## Finding a crystal with a wanted maximum zone-centre phonon frequency without LO shift among crystals of space group Cm that contain sulfur

Using UPET with PET-MAD-S 1.6+D3(BJ), the maximum zone-centre phonon frequency without LO shift is calculated for one candidate at a time, to find which of 13 crystals of space group Cm that contain sulfur has a value of 416.68 cm⁻¹, within 5.00 cm⁻¹.

The following table shows the mean nearest-neighbour distance of the candidates, which is known from earlier calculations.

```
candidate    mean nearest-neighbour distance (Å)
Mo4TeSe4S3                                 2.472
Ga3Se2S                                    2.402
Sb4Te4SeS                                  2.879
Cd6TeSe2S3                                 2.581
Zn4TeSeS2                                  2.378
W4TeS7                                     2.429
W2MoSeS5                                   2.416
Ge2Sn2Se7S                                 2.575
W3Se2S4                                    2.430
In4TeSeS2                                  2.585
Mg5PbSe3S3                                 2.494
CaCu2SiSeS3                                2.257
Zn5PbSe3S3                                 2.388
```

Among crystals of space group Cm that contain sulfur, the maximum zone-centre phonon frequency without LO shift has mostly been found to decrease as the mean nearest-neighbour distance becomes larger in earlier results, so this helped decide which candidate to try next. The first calculation is for Mg5PbSe3S3 and gives 384.59 cm⁻¹. The result lies below the target, so W3Se2S4 is tried next, as its mean nearest-neighbour distance is smaller (2.430 Å). It gives 416.75 cm⁻¹. This matches the target of 416.68 cm⁻¹ within the tolerance, so the search among the crystals ends here.